The aim was to find the biaxial strain in its plane that brings the ionisation energy of GaS (single layer) to 6.046 eV, within 0.009 eV. I calculated it with PBE in VASP. The answer has to come from runs at 0, +1.5, +3 and +4.5 %, as I cannot run at any other setting.

I started at 0 %, which gives 6.224 eV. At the extreme setting used first, the result was too high. I therefore turned to the remaining side and ran +1.5 %, which gives 6.151 eV. Taking the last two runs and joining them by a straight line gives about +3.7 % for the target. Running +3 %, the closest available, gives 6.091 eV. The linear estimate from the last two runs is about +4.1 %. I used +4.5 %, the nearest setting available, and it gives 6.044 eV. With this result the search is finished, after four runs in total.